At which biaxial strain in the (0001) plane does the band gap of Al2Ga3InN6 (P3m1) come to 0.90 eV, within 0.01 eV? We answer this with PBEsol calculations in VASP. The available settings are -2.25, -1.5, -0.75 and 0 %. No others can be used.

We start at 0 %. The result is 1.02 eV.

An extreme setting was tried first. The value there is too high. Only one direction is left open. Setting -0.75 % is run next. It yields 0.99 eV.

The last step went the right way but not far enough. So the next run is at -1.5 %, further on. It gives 0.95 eV.

A straight line through the last two runs reaches the target at about -2.44 %. The nearest available setting is -2.25 %. It gives 0.90 eV.

That lies within the tolerance. The search took four runs.